Of 15 crystals of space group C2, one was sought with a band gap of 2.86 eV, within 0.20 eV. The band gap was calculated candidate by candidate, using r2SCAN in GPAW. Known beforehand, the mean atomic mass of each candidate is listed below.

\begin{tabular}{lr}
\hline
candidate & mean atomic mass (u) \\
\hline
Ge3Sn3N8 & 49 \\
GeSnO4 & 43 \\
Zn2Cu4GeSnSe8 & 76 \\
TaVP2 & 73 \\
Zn2Ge2AsP3 & 55 \\
Al2In4B2Sb3As5 & 80 \\
ZrTi3Si4Ge4 & 53 \\
TiSi2O6 & 22 \\
Al2Ga3In4BSb10 & 98 \\
Zn3Cd6HgTe8Se2 & 112 \\
K2Hg3Ge2S8 & 72 \\
Al2B3As5 & 46 \\
TiNbSi3Ge & 50 \\
Nb3AsP2 & 69 \\
Ti2GeO6 & 29 \\
\hline
\end{tabular}

Among crystals of space group C2, a higher mean atomic mass had mostly gone with a smaller band gap in earlier results. The search was steered by this. The search began with Al2In4B2Sb3As5. Result: 0.17 eV. Below target, so the search went to GeSnO4, whose mean atomic mass of 43 u is lower. Result: 3.21 eV. A linear estimate gave a mean atomic mass of about 47 u for the target. Among the remaining crystals, Al2B3As5 (46 u) came nearest. It gave 1.25 eV. Stopped the search after three runs. The results and the search rule placed the mean atomic mass of the wanted crystal between 43 u and 46 u. No remaining candidate had a mean atomic mass in that range. The closest was GeSnO4, with 3.21 eV.